**Tuning the maximum zone-centre phonon frequency without LO shift of AlP (wurtzite) by pressure**

At which pressure does the maximum zone-centre phonon frequency without LO shift of AlP (wurtzite) come to 447.97 cm⁻¹, within 0.40 cm⁻¹? We answer this with calculations using r2SCAN+D3(BJ) in the unnamed plane-wave code. The settings available for the runs were 0, 0.5, 1 and 1.5 GPa, and no others.

We start at 0 GPa, which gives 445.07 cm⁻¹. Our first run used the outermost setting there is, and the value it gave is too low. That leaves just one side to explore, so we move on to 1 GPa, which yields 450.72 cm⁻¹. A linear estimate from the last two runs puts the target near 0.51 GPa, so we run at 0.5 GPa, the closest setting available, and get 447.92 cm⁻¹. With this result inside the tolerance, we can stop the search.